For Bi2Te3 (R3m), we look for the share of Te replaced by Se that gives a lattice parameter b of 4.187 Å (within 0.010 Å). Calculations with optB86b-vdW in VASP 6.6.1 will tell us. Runs are possible at 0, 33.3, 66.7, 83.3 and 100 %, and at no other setting.

Run one, at 33.3 %, gives 4.300 Å. The result lies above the target. One run gives no direction, so we test 83.3 %. That gives 4.181 Å. That is within the tolerance, so the search ends. We can go one step further on paper. Interpolating between runs, 4.187 Å exactly would come at about 80.8 %.